# Setting the density of WGeO5 (I4mm) through the pressure

The task is set for WGeO5 (I4mm). At which pressure does its density come to 4.931 g/cm³, within 0.020 g/cm³? Calculations with MACE-MPA-0 in MACE are used to answer this. No settings other than 0, 2, 4 and 8 GPa can be used for the runs.

The starting point is 2 GPa. There, 4.854 g/cm³ is found. The present value is too low. The side to search is set by a known relation: pressure raises the density. Accordingly 4 GPa is used. It yields 4.931 g/cm³. The target of 4.931 g/cm³ is therefore reached within the tolerance. The search stops here.